The question is which strain along [110] under uniaxial stress brings the volume per atom of AlP (zinc blende) to 19.969 Å³, within 0.020 Å³. Calculations with PBEsol in Quantum ESPRESSO answer it. The available settings are -4.5, -3, -1.5 and 0 %. No others can be run.

The first run, at -3 %, gives 20.138 Å³. So far the result is too high. Since stretching a crystal usually gives it more volume, the next setting is -4.5 %. It gave 19.972 Å³. The result lies within the tolerance. No further runs are needed.